Screening films with (110) faces by ionisation energy

Question: which of these 9 films with (110) faces reaches an ionisation energy of 4.465 eV, within 0.050 eV? We answer it with PBE+D3 in SIESTA 5.4.2, one candidate per run.

The table below shows the mean nearest-neighbour distance for each candidate. These values come from earlier calculations.

```
candidate      crystal structure                    film  mean nearest-neighbour distance (Å)
AlN(110)             zinc blende                   7.7 Å                                 1.86
InSb(110)            zinc blende                   7.0 Å                                 2.87
CdO(110)             zinc blende                   7.3 Å                                 2.16
ZnSe(110)            zinc blende                   4.0 Å                                 2.43
Zn5Se3O2(110)                  –  10 Å, O at the surface                                 2.20
CsF(110)               rock salt                  17.1 Å                                 2.91
CdS(110)             zinc blende                   6.2 Å                                 2.51
CsKF2(110)                P4/mmm                  11.7 Å                                 2.77
Zn5Se3S2(110)                  –  10 Å, S at the surface                                 2.38
```

This rule holds for films with (110) faces in earlier results: if the mean nearest-neighbour distance is larger, the ionisation energy is mostly lower. It guides the search.

1. For Zn5Se3S2(110), the first candidate, the ionisation energy is 5.723 eV.
2. The result is too high, so we go to a larger mean nearest-neighbour distance. The next candidate is CsF(110) (mean nearest-neighbour distance 2.91 Å). We get 4.514 eV.

The search ends here, after two runs. This is the crystal we looked for.